The question was at which biaxial strain in the (0001) plane the in-plane stress of AlN (wurtzite) reaches -2.440 GPa, within 0.500 GPa. It was answered by calculations with MEAM in LAMMPS. The answer has to be looked for among -1.5, -0.75, +0.75 and +1.5 %, since runs are possible at these settings only.

At +0.75 %, the first run gave 2.569 GPa. The run so far gave a value that is too high, and more stretching needs more tensile stress. This points towards -1.5 %, which was run next and gave -5.725 GPa.

A linear estimate from the last two runs puts the target at about -0.61 %, so the nearest setting available, -0.75 %, was used next. It gave -2.776 GPa. The target of -2.440 GPa is met within the tolerance, so no further runs were needed.

A complete list of the runs is given below, in chronological order.

```
strain (%),in-plane stress (GPa)
0.75,2.569
-1.5,-5.725
-0.75,-2.776
```